Which of the single layers has the in-plane Young's modulus I need

Among 12 single layers, I wanted one with an in-plane Young's modulus of 35.6 N/m, to within 3.0 N/m. The in-plane Young's modulus was calculated with vdW-DF-cx in SIESTA for one candidate at a time.

For each candidate, the mean nearest-neighbour distance from earlier calculations is as follows.

```
candidate	mean nearest-neighbour distance (Å)
Sb	2.8619
GaTe	2.5772
CdI2	2.9966
PbI2	3.2421
Bi	3.0065
P	2.2520
SnI2	3.1961
MoTeS	2.5353
CaI2	3.1252
As	2.5178
ScSbTe2Se	2.8636
ReTeS	2.5237
```

Earlier results for single layers show that those with a larger mean nearest-neighbour distance mostly have a lower in-plane Young's modulus. I used this to guide the choice.

I began with ReTeS and got 90.6 N/m.

Since the result is above the target, I picked CaI2, with a larger mean nearest-neighbour distance of 3.1252 Å. Its result is 19.5 N/m.

The linear estimate from the last two points gives a mean nearest-neighbour distance of about 2.9890 Å. Of the remaining crystals, CdI2 comes closest at 2.9966 Å, with 27.2 N/m.

By a straight line through the two latest results, the target lies near a mean nearest-neighbour distance of 2.8563 Å. So next is Sb, at 2.8619 Å: 33.6 N/m.

This crystal fits the target within the tolerance, and I stopped the search after four runs.